The aim is to find, among 12 crystals that contain iridium, one with a maximum atomic spin moment of 2.66 μB to within 0.20 μB. Candidates are calculated one after another using PBE+U in VASP 6.6.1. Values of the volume per atom, taken from earlier calculations, are shown for every candidate in the table.

| candidate | volume per atom (Å³) |
|---|---|
| Rb6CoIr3O12 (R-3) | 17.95 |
| EuIn9Ir2 (P6/mmm) | 25.11 |
| Fe2Ir2O7 (Fd-3m) | 10.80 |
| EuIn2IrSn2 (Cmcm) | 24.69 |
| Mg3FeIrO6 (R-3c) | 10.72 |
| KCr2Ir2O8 (C2/m) | 12.46 |
| Mn4Ir2O9 (P-3c1) | 11.41 |
| GdIr2P2 (P3_221) | 18.33 |
| EuIn2Ir4Si4 (I-42m) | 18.50 |
| Ba2CrIrO6 (Fm-3m) | 13.15 |
| Gd2Ir12Sb7 (P-6) | 19.01 |
| Eu4Ir7As6 (Im-3m) | 18.56 |

Guided by earlier results for crystals that contain iridium, in which a larger volume per atom mostly came with a larger maximum atomic spin moment, the search picks its candidates accordingly.

The search starts with EuIn2IrSn2, whose maximum atomic spin moment is found to be 6.74 μB. Since the result exceeds the target, the next candidate is Ba2CrIrO6, with a smaller volume per atom of 13.15 Å³. Its result is 2.79 μB. The result matches the target of 2.66 μB within the tolerance, so this is the crystal that was looked for.